Among 8 crystals that contain phosphorus, a crystal with a band gap of 0.67 eV is sought, within a tolerance of 0.06 eV. Each candidate is calculated in turn, with WC+SOC in GPAW 26.7.0. The structures used here are those obtained from a relaxation with PBE.

The following table gives the known mean atomic mass of each candidate.

```
candidate	structure	mean atomic mass (u)
Ga2AsP	P3m1	61
Ga2InP3	P6_3mc	58
GaP	zinc blende	50
Ga3SbAsP	Imm2	73
In2AsP	P3m1	84
LaZnPO	P4/nmm	63
Al2AsP	P3m1	40
Ga2AsP	R3m	61
```

For crystals that contain phosphorus, previous results indicate that the band gap is mostly smaller when the mean atomic mass is higher. This is used to order the candidates.

1. Starting with Ga2AsP (R3m), the result was 0.58 eV.
2. The result falls short of the target. The next candidate is therefore Ga2InP3, whose mean atomic mass is lower at 58 u. Its result was 0.69 eV.

The result matches the target of 0.67 eV, so this is the crystal that was looked for. The search took two runs.